**Finding the biaxial strain in the (11-20) plane at which Ti2SiN (R-3m) reaches a set volume per atom**

Question: which biaxial strain in the (11-20) plane gives Ti2SiN (R-3m) a volume per atom of 12.746 Å³, within 0.020 Å³? It is answered by runs with PBE in Quantum ESPRESSO 7.5. Only the following settings are available: 0, +0.75, +1.5 and +2.25 %.

To begin, 0 % is tried, giving 12.646 Å³.

Known from physics: stretching a crystal usually gives it more volume. With the current value too low, the search moves to +0.75 % and obtains 12.745 Å³.

That result is close enough to the target of 12.746 Å³, and the search stops after two runs.